Let's find which of 12 crystals of space group R3m that contain sulfur reaches a maximum zone-centre phonon frequency without LO shift of 576 cm⁻¹, within 10 cm⁻¹. The maximum zone-centre phonon frequency without LO shift of each candidate comes from PBE in VASP 6.6.1, one at a time. From earlier calculations, we already know the bulk modulus of each candidate:

```
candidate   bulk modulus (GPa)
NaBiSeS                     37
BeHgS2                      63
In2CS                       63
Zn3Cd2SeS4                  59
GeS                         38
Ti4SeS7                     44
Zn2Cd2HgS5                  57
NaAsSeS                     45
SnPbTeS                     34
Cd5Te2Se2S                  41
Zn2TeS                      53
NaSbSeS                     39
```

We can lean on what is known for crystals of space group R3m that contain sulfur. There, those with a higher bulk modulus have mostly shown a higher maximum zone-centre phonon frequency without LO shift, and this guides the choice.

The first candidate is Zn3Cd2SeS4, which gives 318 cm⁻¹. We're under the target, so the next candidate should have a higher bulk modulus. BeHgS2 has 63 GPa, and it comes out at 578 cm⁻¹. That is within the tolerance, so this crystal is the one we were looking for, found after two runs.